To locate the strain along [0001] under uniaxial stress giving a mean nearest-neighbour distance of 2.53 Å (within 0.01 Å) for NiSb (NiAs type), a series of PBEsol calculations was run in VASP 6.6.1. The grid of settings comprised -3, -1.5, 0, +1.5 and +3 % only.

The initial setting was 0 %, giving 2.56 Å. The value obtained so far was too high. Since stretching a crystal usually moves its atoms apart, the next run used -3 %, which gave 2.53 Å. The result met the target of 2.53 Å within the tolerance, so no further runs were made.